**Dependence of the volume per atom of Co3NiSi8 (C2/m) on strain along [100] under uniaxial stress**

Calculations with PET-OMat-S in UPET 0.3.1 are used to identify the strain along [100] under uniaxial stress that brings the volume per atom of Co3NiSi8 (C2/m) to 12.848 Å³, within 0.007 Å³. Calculations can be performed only at the following settings: -1, 0, +1 and +2 %.

An initial calculation at +1 % yields 12.899 Å³. It is known that stretching a crystal usually gives it more volume. As the value at this stage is too high, the search proceeds to 0 %, which gives 12.850 Å³. The target is thereby reached within the tolerance, and the search closes after two runs.